**Tuning the lattice parameter c of MoTeO6 (Pmm2) by pressure**

The aim is to find the pressure at which the lattice parameter c of MoTeO6 (Pmm2) reaches 3.8548 Å, within 0.0050 Å. This is determined by a series of PBE calculations in VASP. Within this study, a crystal can be evaluated at 0, 3, 6 and 12 GPa only.

The search begins at 6 GPa, where the result is 3.8289 Å. The result up to this point is too low. Given that pressure usually shortens the lattice parameters, the setting 3 GPa is examined next. It gives 3.8557 Å. This value satisfies the tolerance, and the search therefore ends.